Searching point defects in crystals that contain sulfur for a chosen change in volume per atom

The question is which of 10 point defects in crystals that contain sulfur has a change in volume per atom of -1.84 %, within 0.40 %. The change in volume per atom is calculated for one candidate at a time with rSCAN in GPAW 26.7.0.

Earlier calculations provide the distance to the site's neighbours for all candidates. The table gives them.

\begin{tabular}{lrrr}
\hline
candidate & crystal structure & defect & mean distance to neighbours (Å) \\
\hline
Mg2Zn3CdS6 & P3m1 & 16.7\% P & 2.3993 \\
Co3S4 & Fd-3m & 12.5\% Te & 2.4621 \\
CdS & rock salt & 12.5\% Lu & 2.7178 \\
TaCu3S4 & P-43m & 25\% Cl & 2.9021 \\
ZnCd2HgS4 & P3m1 & 25\% As & 2.6160 \\
Li3NbS4 & P-43m & 16.7\% Ga & 2.6970 \\
TiSn3S8 & R-3m & 12.5\% I & 3.0282 \\
ZnS & zinc blende & 25\% N & 1.9546 \\
Zn2SeS & R3m & 25\% Bi & 2.5845 \\
LiGaS2 & R3m & 12.5\% Br & 2.7094 \\
\hline
\end{tabular}

The choice of candidate follows a rule for point defects in crystals that contain sulfur. In earlier results, a larger distance to the site's neighbours mostly came with a larger change in volume per atom.

The search starts with LiGaS2 with 12.5% Br. The result is 7.43 %.

The value is too high. The search moves to a smaller distance to the site's neighbours. For Mg2Zn3CdS6 with 16.7% P, with 2.3993 Å, the result is 0.29 %.

The target is lower. Hence ZnS with 25% N is tried, whose distance to the site's neighbours is smaller at 1.9546 Å. Its value is -12.22 %.

No match was found. For the wanted crystal, the distance to the site's neighbours should lie between 1.9546 Å and 2.3993 Å. This follows from the results so far and from the rule that guided the search. No candidate left untried falls between these values. The result nearest to this range was that of Mg2Zn3CdS6 with 16.7% P, at 0.29 %.